In this part we want to find the strain along [1-100] under uniaxial stress at which the minimum direct gap of SnS2 (CdI2 type) reaches 2.51 eV, within 0.01 eV. To answer this we ran calculations with HSE06 in PySCF. All crystal structures come from an earlier relaxation with PBE+D3(BJ). The calculations could be done at -1, -0.5, 0, +0.5 and +1 % only.

At 0 %, the result is 2.40 eV.

Since this is too low and we do not yet know which way the value changes, we also ran -1 %, which gives 2.51 eV.

This is close enough to 2.51 eV, and we are done after two runs.